The aim is to find the biaxial strain in the (0001) plane at which the volume per atom of SiO2 (P6_222) reaches 13.654 Å³, within 0.030 Å³. This is determined by calculations with BKS in LAMMPS 22 Jul 2025. Runs can be performed at -3, -1.5, 0, +1.5 and +3 %, and at no other setting.

The first run, at 0 %, gives 13.813 Å³.

It is known that stretching a crystal usually gives it more volume. As the value was too high, the search moved to -1.5 %, and the result was 13.659 Å³. This is within the tolerance, and the search was stopped after two runs.